The aim is to find, among 11 crystals that contain gold, one whose elastic constant C11 is 74.1 GPa to within 5.0 GPa. Each candidate is calculated in turn with PET-OMat-S, using UPET 0.3.1. We already have the volume per atom for all candidates from earlier calculations. Here they are:

```
candidate          volume per atom (Å³)
Au3Pd3Sn2 (R-3m)                 18.148
Co7Au2Sn3 (P3m1)                 14.835
Au5Pd3 (P4mm)                    16.894
ZnAgAuGeTe4 (I-4)                31.241
InAu2PdSb (P3m1)                 22.389
AuBiS2 (R-3m)                    22.088
Zn2CoAu (P4/mmm)                 13.986
Au7Pd (Fm-3m)                    17.568
Ga2Ag3Au3 (P-6m2)                17.620
Al3AuRu2 (P4/mmm)                14.359
AgAuSn2 (P-3m1)                  24.124
```

For crystals that contain gold, earlier calculations suggest that the volume per atom and the elastic constant C11 tend to move in opposite directions: a larger volume per atom mostly means a lower elastic constant C11. That guides which candidate to try.

1. First up is Au3Pd3Sn2, with an elastic constant C11 of 159.5 GPa.
2. The result is too high, so the next volume per atom should be larger. AgAuSn2 has 24.124 Å³. It gives 73.5 GPa.

That matches the target of 74.1 GPa, and the search ends after two runs.